# Finding the biaxial strain in the (110) plane that gives Zn2SeS (P-4m2) the wanted minimum direct gap

We look for the biaxial strain in the (110) plane at which Zn2SeS (P-4m2) has a minimum direct gap of 1.637 eV, within 0.001 eV, and run PBE+D3(BJ) calculations in GPAW to find it. We can run the calculations only at -1.5, -0.75, 0, +0.75 and +1.5 %.

We start at −1.5 % and get 1.641 eV.

Our first run sits at an extreme setting, and its value comes out too high. Only settings on one side remain, so we try 0 % next, which gives 1.637 eV.

That is close enough to the target of 1.637 eV, and the search ends.